Crystal selection by work function among films that contain thallium

Objective: identify which of 8 films that contain thallium has a work function of 3.81 eV, within 0.02 eV. The work function is calculated for one candidate at a time with PBE in GPAW. Earlier calculations give the following values of mean nearest-neighbour distance for the candidates.

\begin{tabular}{lrrr}
\hline
candidate & crystal structure & film & mean nearest-neighbour distance (Å) \\
\hline
Zr9AlTl2(111) & – & 8 Å, Tl at the surface & 3.0063 \\
In2TlHg(11-20) & – & 7 Å, Tl at the surface & 3.0613 \\
Tl2BiAs(110) & – & 9 Å, Bi at the surface & 2.7645 \\
TlCu2Te2(101) & I4/mmm & 7.8 Å & 2.6805 \\
NaTl(110) & CsCl type & 10.9 Å & 3.3559 \\
Y2In3Tl3(111) & – & 11 Å, Tl at the surface & 3.2279 \\
TlMo3Te3(10-10) & P6\_3/m & 8.4 Å & 2.8268 \\
InTl(11-20) & R-3m & 10.4 Å & 3.2636 \\
\hline
\end{tabular}

Earlier results for films that contain thallium show that those with a larger mean nearest-neighbour distance mostly have a smaller work function. This guides the choice of candidates. For InTl(11-20), the first crystal calculated, the work function comes out as 3.61 eV. Since the value falls short of the target, the search moves to a smaller mean nearest-neighbour distance. Y2In3Tl3(111), at 3.2279 Å, gives 3.81 eV. The search is complete: the crystal sought has been identified after two runs.